**Exercise: matching a maximum zone-centre phonon frequency without LO shift within a set of crystals of the Cu3Au type**

Among 15 crystals of the Cu3Au type, we search for one with a maximum zone-centre phonon frequency without LO shift of 358 cm⁻¹ within 7 cm⁻¹, calculating each candidate separately with PET-OMat-S in UPET. We start from the mean atomic mass, which is known for all candidates:

\begin{tabular}{lr}
\hline
candidate & mean atomic mass (u) \\
\hline
La3Al & 111 \\
Ga3Rh & 78 \\
Mn3Ni & 56 \\
TaCo3 & 89 \\
FeAu3 & 162 \\
ScIn3 & 97 \\
FePt3 & 160 \\
CoAu3 & 162 \\
Ni3Si & 51 \\
CoAg3 & 96 \\
Al3Rh & 46 \\
Fe3Ag & 69 \\
Cu3Pd & 74 \\
PdIr3 & 171 \\
Nb3Si & 77 \\
\hline
\end{tabular}

To guide the choice, we use a trend from earlier results for crystals of the Cu3Au type: those with a higher mean atomic mass mostly have a lower maximum zone-centre phonon frequency without LO shift. Starting with CoAg3, the calculation gives a maximum zone-centre phonon frequency without LO shift of 177 cm⁻¹. To bring the value up, the next candidate has a lower mean atomic mass: Al3Rh (46 u). It returns 353 cm⁻¹. That result matches the target of 358 cm⁻¹, and the search stops after two runs.